## Finding the share of Si replaced by Sn that gives Si3GeO8 (P3) a chosen band gap

Using PBE in VASP 6.6.1, we look for the share of Si replaced by Sn that brings the band gap of Si3GeO8 (P3) to 3.5 eV, within 0.4 eV. Calculations are available at 0, 33.3, 66.7 and 100 % and at no other settings.

As a starting point, we take 100 %. The result is 2.1 eV. The first run used a setting at one end of the range, and its value came out too low. Only settings on one side remain, so the next run uses 66.7 %. It gives 2.5 eV.

The last step went the right way but not far enough. The next run goes further, to 0 %, and gives 4.6 eV. A linear estimate from the last two runs puts the target near 35 %. The nearest setting we can use is 33.3 %. It gives 2.8 eV. Since 0 % and 33.3 % are neighbours and their results bracket 3.5 eV without either being close enough, no setting satisfies the tolerance. We report 33.3 % as the closest, with 2.8 eV, and note that linear interpolation gives about 20 % for the target.

Here is an overview of all the runs, given in the same order as they were made.

\begin{tabular}{lr}
\hline
share replaced (\%) & band gap (eV) \\
\hline
100 & 2.1 \\
66.7 & 2.5 \\
0 & 4.6 \\
33.3 & 2.8 \\
\hline
\end{tabular}